The volume per atom of ZnSnAs2 (I-42d) should come to 25.595 Å³, give or take 0.100 Å³. We vary the pressure and compute the volume per atom with PET-OMat-S in UPET. The search is limited to 0, 1.5, 3 and 6 GPa. Runs at other settings are not possible.

We start at 6 GPa. The result is 24.018 Å³.

Because pressure lowers the volume per atom, a result that is too low calls for a move toward 1.5 GPa. That run gives 25.635 Å³.

That matches 25.595 Å³ within the tolerance, and the search is done.

Exactly 25.595 Å³ would need about 1.61 GPa, by interpolation between runs.